**Dependence of the volume per atom of Cd2PI (R3m) on strain along [1-100] under uniaxial stress**

This section determines the strain along [1-100] under uniaxial stress at which the volume per atom of Cd2PI (R3m) reaches 30.85 Å³, within 0.02 Å³, using PBEsol calculations in GPAW. Calculations are available only at the settings 0, +1, +2 and +3 %.

A first calculation at 0 % yields 30.74 Å³.

Physical reasoning fixes the next step. The present value is too low, and stretching a crystal usually gives it more volume, so the search continues with +1 %, giving 30.84 Å³.

The target of 30.85 Å³ is thereby met within the tolerance, and the search ends after two runs.